### Searching crystals of space group R-3 for a given bulk modulus

This page records a search among 14 crystals of space group R-3 for a bulk modulus of 140.8 GPa (tolerance 4.0 GPa). Each candidate was calculated individually with PET-OMAD-S as implemented in UPET. For each candidate, the volume per atom has already been calculated. These values are collected below.

| candidate | volume per atom (Å³) |
|---|---|
| CaSnB2O6 | 10.988 |
| MgSnO3 | 11.345 |
| MgSiO3 | 8.849 |
| Li2WGeO6 | 9.539 |
| MgGeO3 | 9.792 |
| NbAl10W | 15.522 |
| Li2TaNbO6 | 10.566 |
| CaCdC2O6 | 11.785 |
| CdTiO3 | 11.727 |
| Pd2PtTe6 | 23.872 |
| AlInTe3 | 29.086 |
| CuAg3Au2Sn6 | 21.851 |
| AlInSe3 | 22.797 |
| LiTaO3 | 11.104 |

Earlier results for crystals of space group R-3 show that those with a larger volume per atom mostly have a lower bulk modulus. This tendency guides the choice of the next candidate.

The first candidate is NbAl10W, whose bulk modulus comes out as 118.0 GPa.

The next candidate is CaCdC2O6, selected for its smaller volume per atom of 11.785 Å³, since the previous value was too low. Its result is 89.8 GPa.

The result for CaCdC2O6 does not follow the expected trend and moves away from the target. The volume per atom is therefore only a partial guide, and further candidates are considered. The next candidate is MgSiO3, selected for its smaller volume per atom of 8.849 Å³, since the previous value was too low. Its result is 196.7 GPa.

Linear estimate from the last two results: a volume per atom of about 10.384 Å³. The closest remaining candidate is Li2TaNbO6, at 10.566 Å³. It gives 140.0 GPa.

The result falls within the tolerance, so this crystal is the one that was looked for, and the search ends after four runs.